### The pressure that gives Si5Sn2C (Cmm2) a chosen change in volume per atom

We seek the pressure for which the change in volume per atom of Si5Sn2C (Cmm2) equals -3.1 % within 0.1 %. The calculations are done with r2SCAN using GPAW. The set of possible settings was limited to 1, 2, 3 and 4 GPa.

At 1 GPa, the calculation yields -1.1 %. Since the first setting lies at one end of the range, a result that is too high leaves only one side open. The search moves to 2 GPa. This run gives -2.1 %. The last two runs suggest, on a straight line, a setting of about 3.0 GPa. The closest available choice is 3 GPa, which gives -3.1 %. The tolerance is met, and the search stops after three runs.